The aim is to identify the biaxial strain in the (001) plane for which the minimum direct gap of Ga2In2SbAs3 (Pm) equals 0.236 eV to within 0.005 eV. This is addressed by calculations with VASP at the mBJ level. The structures used here were obtained from a previous relaxation with PBEsol. Only the settings 0, +1, +2 and +3 % could be sampled in the runs.

Starting at 0 %, the calculation yields 0.328 eV.

A value that was too high was obtained at the extreme setting used first, so that only one side of the range was left to be searched. The calculation with +1 % gave 0.305 eV.

The change moved the result towards the target without reaching it, so the setting is advanced further to +2 %. This gives 0.270 eV.

A linear estimate from the last two runs places the target at about +3.0 %. The calculation is therefore performed at +3 %, the closest available setting, and yields 0.236 eV.

The target value, 0.236 eV, is thus reached within the tolerance, and the search was stopped.